Searching crystals that contain indium for a crystal with a wanted minimum direct gap

We search 14 crystals that contain indium for one with a minimum direct gap of 3.24 eV (to within 0.10 eV), calculating candidates one by one with PBE in GPAW. From earlier calculations, the candidates have the following values of formation energy.

| candidate | structure | formation energy (eV/atom) |
|---|---|---|
| In4AsP3 | P-4m2 | -0.251 |
| Al2In2BP5 | Cm | -0.288 |
| Na2InBr2Cl | P3m1 | -1.387 |
| AlInS3 | P6_3/mmc | -0.732 |
| ScInN2 | R-3m | -0.757 |
| Lu2GaInO6 | P-3m1 | -2.317 |
| Cs2ScInI6 | Fm-3m | -1.366 |
| CsInBrF2 | Imm2 | -2.074 |
| InAgPCl | P3m1 | -0.383 |
| Al2GaInS6 | R3 | -0.765 |
| Al3In2As5 | R3m | -0.367 |
| CeIn2PbO6 | R32 | -1.831 |
| AlIn3P4 | P-43m | -0.343 |
| AlIn3N4 | P3m1 | -0.169 |

We are guided by a trend from earlier results for crystals that contain indium: a higher formation energy mostly comes with a smaller minimum direct gap. We start with Al2GaInS6, which gives 1.46 eV. Since the value falls short, we try CsInBrF2, whose formation energy is lower at -2.074 eV/atom. It gives 3.25 eV. With this result the crystal meets the target of 3.24 eV, and we stop after two runs.